## Thickness of a film with (010) faces required for a target mean nearest-neighbour distance in TiMo (Cmmm)

Calculations with r2SCAN+SOC in the unnamed plane-wave code determine the thickness of a film with (010) faces at which TiMo (Cmmm) has a mean nearest-neighbour distance of 2.6622 Å, to within 0.0003 Å. The available settings are limited to 4.7, 7, 9.3 and 11.7 Å.

The first run, at 9.3 Å, gives 2.6629 Å. The result exceeds the target, but one point does not fix the direction. Second run at 7 Å: 2.6622 Å. The target was 2.6622 Å. This result is within tolerance, and the search stops here.